The strain along [100] under uniaxial stress at which the mean nearest-neighbour distance of TaNbN2 (Amm2) reaches 2.1912 Å, within 0.0005 Å, is sought by calculations with MACE-MPA-0 in MACE. Calculations are available for -1, -0.5, 0, +0.5 and +1 % only.

Starting at -0.5 %, a value of 2.1939 Å is obtained. It is known that stretching a crystal usually moves its atoms apart. As the current value is too high, -1 % is run next and gives 2.1914 Å. This result lies within the tolerance, so no further runs are made.